Among 12 crystals that contain gadolinium, I looked for one with a mean nearest-neighbour distance of 1.9038 Å to within 0.0200 Å, running MACE-MPA-0+D3(BJ) in MACE on one candidate after the other.

Here is the mean atomic mass for all candidates, which was known beforehand.

```
candidate          mean atomic mass (u)
YbGdAl2O6 (P-3m1)                  48.0
GdAgSeO (I4_1md)                   90.0
KGdTeSe (R3m)                     100.7
GdScO3 (Pnma)                      50.0
GdGa3O6 (Cm)                       46.2
Gd2TeO2 (I4/mmm)                   94.8
GdScO3 (P3m1)                      50.0
Gd2O3 (P-3m1)                      72.5
GdGaO3 (R3c)                       55.0
GdGa3O6 (R3)                       46.2
Ba2GdSbO6 (Fm-3m)                  65.0
Gd2SO2 (I4/mmm)                    75.7
```

For crystals that contain gadolinium, earlier results link a higher mean atomic mass to a larger mean nearest-neighbour distance in most cases. This is used to pick the next candidate. The search begins with YbGdAl2O6, which gives 1.9334 Å. The last result lies above the target. Going to a lower mean atomic mass, the choice is GdGa3O6 (Cm) with 46.2 u, giving 1.9105 Å. The value is acceptably close to 1.9038 Å, which makes this crystal the answer.